The goal is to find the share of Sn replaced by In at which the formation energy for LuPtSn (P-62m) comes to -1.1260 eV/atom, within 0.0020 eV/atom. I ran r2SCAN calculations in VASP at several settings. We can only run at 0, 33.3, 66.7 and 100 %, which means the closest match among those is the best we can report.

The first run, at 66.7 %, gives -1.1166 eV/atom.
Too high. With only one point it isn't clear which way to move, so I tried 0 % next and got -1.1414 eV/atom.
A straight line through the last two runs hits the target at about 41 %. The nearest setting available is 33.3 %, which gives -1.1260 eV/atom.
That's within the tolerance, so the search is done.